## Finding the strain along [11-20] under uniaxial stress that gives Cu2AuI3 (P3m1) the wanted density

I want to know at which strain along [11-20] under uniaxial stress the density of Cu2AuI3 (P3m1) comes to 6.703 g/cm³, within 0.004 g/cm³. To find out, I run PBE+D4 calculations in CP2K. The settings at which I am able to carry out runs are -2.4, -1.2, 0, +1.2 and +2.4 %.

The first run, at −2.4 %, gives 6.747 g/cm³. My result is too high at this point. Since stretching a crystal usually lowers its density, the next setting should be 0 %. It gives 6.701 g/cm³. This is within the tolerance, so the search ends here.